Goal: find the biaxial strain in the (0001) plane at which ZnCdSi2O6 (R3) has a minimum direct gap of 2.59 eV, within 0.03 eV. We use PBEsol calculations in VASP 6.6.1. Values are available at 0, +1.5, +3 and +4.5 %. Other settings have no entries.

We start at 0 %. This gives 3.14 eV.
The first run used a setting at one end of the range. Its result was too high. Only settings on one side are left. The next run uses +3 % and gives 2.87 eV.
The last step went the right way but not far enough. The next run is at +4.5 %, further on. It gives 2.60 eV.
The result is within the tolerance, so no further run is needed.